One candidate at a time, the band gap is calculated with r2SCAN in VASP until one of 10 crystals of space group P-6m2 that contain sulfur gives 1.029 eV within 0.050 eV.

Known volume per atom per candidate, taken from previous calculations:

```
candidate  volume per atom (Å³)
Y2BeP2S                    25.1
Ti4TeS3                    16.3
Ba2Na2CS                   25.2
MgPbSeS                    23.5
Hf2SO                      14.3
ZrIn2S2N2                  17.9
Na4SrCS                    23.4
BeIn2P2S                   22.8
Cs6S2ICl                   51.7
Y4SbAsS3                   26.3
```

Among crystals of space group P-6m2 that contain sulfur, those with a larger volume per atom have mostly had a larger band gap in earlier results. The choice follows this trend.

First run on Y2BeP2S: 1.342 eV. The result is too high. The next candidate is BeIn2P2S, with a smaller volume per atom of 22.8 Å³. It gives 0.466 eV. Straight-line estimate: volume per atom 24.3 Å³. Next: MgPbSeS, at 23.5 Å³. Result 1.024 eV. The target was 1.029 eV, and this crystal meets it. Search stopped after three runs.